Using PBE in GPAW 26.7.0, we calculate the minimum optical phonon frequency of 10 crystals of space group Pmm2 that contain arsenic one by one until a value of 67.55 cm⁻¹, within 1.00 cm⁻¹, is found. As a starting point, earlier calculations supply the mean nearest-neighbour distance of each candidate, summarised below.

```
candidate   mean nearest-neighbour distance (Å)
AlInBiAs                                   2.65
GaInSbAs                                   2.62
AlTlAsP                                    2.49
InBSbAs                                    2.30
CaMgAsI                                    2.76
GaInBiAs                                   2.66
AlGaIn2As4                                 2.54
InTlAsP                                    2.63
Al3AsP2                                    2.40
GaTlAsP                                    2.51
```

For crystals of space group Pmm2 that contain arsenic, earlier results indicate that the minimum optical phonon frequency is mostly lower where the mean nearest-neighbour distance is larger. The choice of candidates follows this trend.

We begin with GaInSbAs, whose minimum optical phonon frequency comes out at 49.47 cm⁻¹. To raise the value, the next candidate is Al3AsP2, with a smaller mean nearest-neighbour distance, namely 2.40 Å. Its result is 75.34 cm⁻¹. From a straight line through the two latest results, the target should be near a mean nearest-neighbour distance of 2.47 Å. The nearest candidate left is AlTlAsP, at 2.49 Å, with a result of 60.24 cm⁻¹. Here the search stops with no hit. The rule behind the search, applied to the results gathered so far, calls for a mean nearest-neighbour distance between 2.40 Å and 2.49 Å. No candidate left untried lies between these bounds. The best result obtained is still that of AlTlAsP, which gave 60.24 cm⁻¹.